Using PET-MAD-S 1.6+D3(BJ) in UPET 0.3.1, I searched for the share of Se replaced by S that brings the lattice parameter b of SbSeI (Pnma) to 4.0996 Å, within 0.0030 Å. The available settings are 0, 25, 50, 75 and 100 %. No runs are possible between or beyond these values.

At 0 %, the first run gave 4.1415 Å. Starting from the extreme setting gave a result above the target, so there was only one direction left to go. I moved to 50 %, and the result was 4.1133 Å. Drawing a straight line through the last two results, I expected the target near 74 %. The closest setting I could use was 75 %, which gave 4.1003 Å. Since this lies within the tolerance, no further runs were needed. The search took three runs in total.